The question here is at which pressure the volume per atom of Ga2BAs3 (P3m1) reaches 20.42 Å³, within 0.02 Å³, and we answer it with PBE calculations in VASP. The calculations can only be carried out at 0, 0.5, 1 and 1.5 GPa, so the answer has to come from among these settings.

The search begins at 1.5 GPa, where the value is 20.01 Å³. Our current value is too low. Physics points the way here: pressure lowers the volume per atom. Following that, we moved to 0.5 GPa and obtained 20.27 Å³. The linear estimate from the last two runs is about -0.08 GPa. The closest setting we can use is 0 GPa, which yields 20.41 Å³. With that, the result sits within the tolerance of the target, and the search closes after three runs.